Adjusting strain along [001] under uniaxial stress to reach a target density in Ga2SbAs (P-4m2)

At which strain along [001] under uniaxial stress does Ga2SbAs (P-4m2) have a density of 5.15 g/cm³, to within 0.01 g/cm³? Calculations with PBE in Quantum ESPRESSO 7.5 are used to answer this. The available settings are 0, +1.5, +3 and +4.5 %, and runs at settings in between are not possible.

At +1.5 %, the first result is 5.18 g/cm³. So far the result is too high. It is known that stretching a crystal usually lowers its density. Following this, the search moves to +4.5 % and obtains 5.12 g/cm³. Using a straight line through the two latest results gives about +3.0 %, and the run at +3 %, the nearest setting, gives 5.15 g/cm³. Being within the tolerance, this result concludes the search.

The table below lists every run described above, in the order in which it was made.

| strain (%) | density (g/cm³) |
|---|---|
| 1.5 | 5.18 |
| 4.5 | 5.12 |
| 3 | 5.15 |